# Selection among crystals that contain zirconium by band gap

Among 10 crystals that contain zirconium, one with a band gap of 3.122 eV, within 0.100 eV, was searched for by calculating candidates one by one with LDA in CP2K. For the geometries, we relied on an earlier relaxation with PBE. The mean atomic mass of each candidate is already known and listed below.

<table>
<tr><th>candidate</th><th>structure</th><th>mean atomic mass (u)</th></tr>
<tr><td>KScZr2O6</td><td>Pmm2</td><td>36.2</td></tr>
<tr><td>Zr2SiGeO8</td><td>I-4</td><td>34.3</td></tr>
<tr><td>ZrTiN</td><td>Cmmm</td><td>51.0</td></tr>
<tr><td>ZrTiO4</td><td>I-4m2</td><td>33.8</td></tr>
<tr><td>ZrCoH3</td><td>Cmcm</td><td>30.6</td></tr>
<tr><td>ZrSO</td><td>P4/nmm</td><td>46.4</td></tr>
<tr><td>Zr3N2</td><td>R-3c</td><td>60.3</td></tr>
<tr><td>Zr2CrSi6</td><td>C222</td><td>44.8</td></tr>
<tr><td>Sc4ZrTi2O12</td><td>R-3</td><td>29.4</td></tr>
<tr><td>Zr2CoAg</td><td>Amm2</td><td>87.3</td></tr>
</table>

Earlier results for crystals that contain zirconium show that those with a higher mean atomic mass mostly have a smaller band gap, and this trend guided the choice of candidates. Starting with Zr2SiGeO8, we obtain a band gap of 3.813 eV. Next, Zr2CrSi6 was chosen for its higher mean atomic mass of 44.8 u, since the previous value was too high. It yields 0.000 eV. From the last two results, a straight line meets the target at a mean atomic mass of roughly 36.2 u. Among those left, KScZr2O6 is nearest with 36.2 u, and its result is 2.919 eV. With the results in hand and the search rule applied, the wanted crystal is expected to have a mean atomic mass between 34.3 u and 36.2 u. Among the candidates not yet tried, none lies in that range, and the search therefore ends here. The closest value was found for KScZr2O6, namely 2.919 eV.